I want to find, among 9 crystals that contain tellurium, one with a mean nearest-neighbour distance of 1.905 Å, within 0.020 Å. I compute the candidates one after another with SevenNet-0 in SevenNet. The mean atomic mass is already known for each candidate:

```
candidate,mean atomic mass (u)
Mg6Te5Se (C2/m),71.9
Mg6Zn2Te7Se (Imm2),78.0
KTeCN (Pbcm),48.2
ZnCd3Te2Se2 (P3m1),102.0
ZnHg2Te3 (P3m1),141.6
La4TeSO4 (Cmmm),77.9
InBiTeO2 (I4mm),96.7
MgSn4Te2Se3 (Cm),99.1
Zn3TeS2 (I-4m2),64.6
```

Among crystals that contain tellurium, a higher mean atomic mass has mostly gone with a larger mean nearest-neighbour distance in earlier results. I let this guide my choice.

My first calculation is for Zn3TeS2. It gives 2.434 Å.

Too high. The next candidate has a lower mean atomic mass: KTeCN (48.2 u). The result is 1.892 Å.

This crystal is the one I was looking for, so the search ends here.